A crystal with a set surface energy among films that contain cadmium

Candidates: 11 films that contain cadmium. Wanted: a surface energy of 0.695 J/m², tolerance 0.020 J/m². The surface energy is computed candidate by candidate with Stillinger-Weber in LAMMPS 22 Jul 2025.

Known mean nearest-neighbour distances from earlier calculations, listed by candidate:

| candidate | crystal structure | film | mean nearest-neighbour distance (Å) |
|---|---|---|---|
| Cd2Hg2Te3Se(11-20) | R3m | 11.6 Å | 2.731 |
| Cd4HgS5(11-20) | R3m | 8.4 Å | 2.528 |
| CdTe(110) | zinc blende | 9.3 Å | 2.817 |
| Zn4CdS5(100) | I-4m2 | 7.8 Å | 2.357 |
| CdZnS2(11-20) | R3m | 7.9 Å | 2.386 |
| Zn3CdS4(11-20) | P3m1 | 9.8 Å | 2.357 |
| ZnCdTeSe(11-20) | R3m | 8.6 Å | 2.547 |
| Zn2CdSe2S(010) | Cm | 8.1 Å | 2.424 |
| CdSe(110) | zinc blende | 10.9 Å | 2.620 |
| Cd4HgSe4S(11-20) | R3m | 8.6 Å | 2.592 |
| ZnCdTe2(11-20) | R3m | 9.0 Å | 2.681 |

The search relies on earlier results for films that contain cadmium. In these, the surface energy is mostly lower where the mean nearest-neighbour distance is larger. CdZnS2(11-20) is calculated first. It gives 1.013 J/m². Too high. So the next pick has a larger mean nearest-neighbour distance. CdSe(110), with 2.620 Å, gives 0.781 J/m². The two latest results on a straight line point to a mean nearest-neighbour distance near 2.707 Å. Of the remaining crystals, Cd2Hg2Te3Se(11-20) is closest, with 2.731 Å. It gives 0.514 J/m². By a straight line through the last two points, the target lies at a mean nearest-neighbour distance of about 2.656 Å. The next pick is ZnCdTe2(11-20) (2.681 Å), which gives 0.630 J/m². No crystal found. Expected mean nearest-neighbour distance: between 2.620 Å and 2.681 Å, going by the results and the rule used to guide the search. No candidate left to try lies in that interval. Best result was ZnCdTe2(11-20), with 0.630 J/m².